The task is to find, among 11 crystals of space group P-6m2 that contain iodine, one whose formation energy is -0.14 eV/atom, within 0.03 eV/atom. Candidates are calculated one after another with PBEsol in VASP 6.6.1.

The candidates and their mean nearest-neighbour distance, as found in earlier calculations, are these:

| candidate | mean nearest-neighbour distance (Å) |
|---|---|
| La2Ni2I | 2.816 |
| Zn2PI | 2.618 |
| Sn2SbI | 3.139 |
| Zn2SbI | 2.825 |
| In3IBr2 | 3.273 |
| Fe2AsI | 2.423 |
| Tl3IBr2 | 3.309 |
| La2Co2I | 2.786 |
| Zn2AsI | 2.690 |
| CsRbMg2I3Br3 | 2.989 |
| CaCdAsI | 2.898 |

Earlier results for crystals of space group P-6m2 that contain iodine point to a trend. A larger mean nearest-neighbour distance mostly comes with a lower formation energy, so we pick candidates accordingly. First up is CsRbMg2I3Br3, which gives -1.60 eV/atom. Because the result is too low, Fe2AsI is calculated next. Its mean nearest-neighbour distance of 2.423 Å is smaller, and it yields 0.14 eV/atom. The linear estimate from the last two results points to a mean nearest-neighbour distance near 2.514 Å. The nearest remaining crystal is Zn2PI (2.618 Å), which gives -0.13 eV/atom. The result is close enough to -0.14 eV/atom, so we have found the crystal we were after.